For Ge2Sb2Te4Se (Cm), the biaxial strain in the (001) plane giving a strain normal to the plane of −0.25 %, within 0.05 %, was sought. The runs used PET-OMat-S in UPET. Runs were available for -1.5, -0.75, +0.75 and +1.5 %, and only for these.

Starting at −1.5 %, the calculation returned 0.62 %.

The value so far was too high. Because a crystal that is stretched in a plane usually gets thinner across it, the next run used +0.75 %, which gave −0.24 %.

The search ended here, since the result was within the tolerance.